Target: a uniaxial stress of -0.6 GPa for PtSe2 (CdI2 type), to within 0.1 GPa. Variable: strain along [11-20] under uniaxial stress. Calculations: r2SCAN+D3(BJ), VASP 6.6.1. Calculations are available only at -1, -0.5, +0.5 and +1 %.

Run 1: +1 %, result 1.3 GPa. It is known that more stretching needs more tensile stress. As the value so far is too high, the search continued with -0.5 %. The result was -0.6 GPa. This satisfies the tolerance for the target value -0.6 GPa, and the search ends after two runs.